It is to be determined at which strain along [010] under uniaxial stress a mean nearest-neighbour distance of 2.5322 Å ± 0.0007 Å is obtained for Cd4SeS3 (Amm2). AM05 calculations are run in SIESTA for this. No settings other than -1.5, 0, +1.5 and +3 % are accessible for the runs.

At 0 %, a value of 2.5340 Å is found in the first run. Because stretching a crystal usually moves its atoms apart, a value that is too high indicates on which side the next setting should lie. The setting -1.5 % was taken and yielded 2.5303 Å. No available setting gives a result within the tolerance. The target of 2.5322 Å lies between the results for the neighbouring settings -1.5 % and 0 %, but neither result is close enough. The closest is 0 %, with 2.5340 Å. A straight line between the two results reaches 2.5322 Å at about -0.7 %.